At what biaxial strain in the (001) plane does the density of NbCoCu (Imma) reach 8.926 g/cm³, within 0.010 g/cm³? We answer this with calculations using PET-OMat-S in UPET 0.3.1. Only the following settings are available for runs: -1.6, -0.8, 0, +0.8 and +1.6 %.

Starting at 0 %, we find 8.963 g/cm³.

Our current result is too high. We know that stretching a crystal usually lowers its density, and this tells us to move to +1.6 %. There the value is 8.828 g/cm³.

The linear estimate from the last two runs is about +0.44 %. The nearest setting we can use is +0.8 %, and it yields 8.894 g/cm³.

No setting meets the target of 8.926 g/cm³. Its value lies between the results for the neighbouring settings 0 % and +0.8 %, but both miss the tolerance. The nearer one is +0.8 %, which gives 8.894 g/cm³. Interpolating linearly between them, the target would be reached at about +0.43 %.

The runs discussed so far are summarised below, in the sequence in which they were performed.

```
strain (%)  density (g/cm³)
0                     8.963
1.6                   8.828
0.8                   8.894
```